## Searching among films that contain tin for a given surface energy

The task is to find, among 10 films that contain tin, a crystal whose surface energy is 1.870 J/m² to within 0.040 J/m². Each candidate is calculated in turn with PET-OMat-S, using UPET. For every candidate the mean nearest-neighbour distance is known from earlier calculations, and the table below summarises these values.

```
candidate,crystal structure,film,mean nearest-neighbour distance (Å)
AuSn(10-10),NiAs type,7.5 Å,2.812
GeSn(10-10),NiAs type,7.1 Å,2.902
SnSe(001),rock salt,15.0 Å,2.886
FeSn(10-11),P6/mmm,8.4 Å,2.575
LaGeSn(100),I-4m2,4.3 Å,2.850
SnPb2Te2Se(10-10),P-3m1,11.8 Å,3.017
EuSnN2(11-20),P3m1,3.8 Å,2.095
Mg2PtSn(0001),P6_3/mmc,12.6 Å,2.740
HfSnO4(010),Cmmm,3.4 Å,2.053
SnPbTeS(11-20),R3m,6.6 Å,2.748
```

For films that contain tin, earlier results suggest that a larger mean nearest-neighbour distance mostly goes with a lower surface energy. This trend helps us decide which candidate to try next.

The calculation for FeSn(10-11), our first candidate, yields 1.283 J/m². Because the value is below the target, we look for a smaller mean nearest-neighbour distance and take EuSnN2(11-20) (2.095 Å). Its result is 0.599 J/m². The rule of thumb fails for EuSnN2(11-20), whose result lies further from the target than before. The mean nearest-neighbour distance alone does not settle the matter, and we carry on. Since we are below the target, the next candidate should have a smaller mean nearest-neighbour distance. We choose HfSnO4(010), whose mean nearest-neighbour distance is 2.053 Å, and get 1.876 J/m². The search among the crystals is complete, since this one meets the target of 1.870 J/m².